Target: a Young's modulus of 218.00 GPa within 10.00 GPa, among 13 crystals of space group Amm2. Each candidate was calculated individually with SevenNet-l3i5 using SevenNet.

Values of the volume per atom from earlier calculations are collected below for all candidates.

\begin{tabular}{lr}
\hline
candidate & volume per atom (Å³) \\
\hline
Fe3OsB8 & 8.071 \\
HfTiSi4 & 15.318 \\
Al4SbAs3 & 25.472 \\
Co5Ir & 11.635 \\
TiV3Mn4B4 & 9.719 \\
ZrHf2NbO8 & 11.392 \\
Fe7NiB4 & 8.993 \\
Sc2AlGaAs4 & 26.570 \\
Sr4InAuN2 & 25.416 \\
Ni3Pt2RuSi3 & 12.614 \\
Ba2Ti4SnPbO12 & 14.789 \\
Cu5AgSb2 & 16.094 \\
Mg5ZnAl2 & 19.866 \\
\hline
\end{tabular}

For crystals of space group Amm2, earlier results indicate that the Young's modulus tends to be lower when the volume per atom is larger. This was used to select the next candidate. Starting with Ni3Pt2RuSi3, the Young's modulus comes out as 153.59 GPa. Since the value falls short of the target, Fe3OsB8 was taken next because of its smaller volume per atom of 8.071 Å³. The result is 261.47 GPa. A straight line through the last two points reaches the target at a volume per atom of about 9.902 Å³. Among the candidates not yet calculated, TiV3Mn4B4 (9.719 Å³) is closest and yields 312.42 GPa. Against the rule of thumb, TiV3Mn4B4 lies further from the target. Other factors than the volume per atom evidently matter. The search continues. Since the value exceeds the target, Co5Ir was taken next because of its larger volume per atom of 11.635 Å³. The result is 220.45 GPa. This crystal is the one sought, and the search ends after four runs.